For TaNbAg2O6 (R3), I determine with rev-vdW-DF2 calculations in CP2K 2026.2 the biaxial strain in the (0001) plane at which the in-plane stress comes to −4.994 GPa within 0.500 GPa. Calculations were feasible at -2, -1, +1 and +2 % and at no other setting.

At +1 %, the first calculation yields 2.321 GPa. At this point my result was too high. It is known that more stretching needs more tensile stress, so the next setting I chose was −2 %, and it yielded −5.191 GPa.

The result agrees with −4.994 GPa within the tolerance, which concluded the search. In total I made two runs. I estimate by interpolation between the runs that −4.994 GPa exactly is reached at about −1.92 %.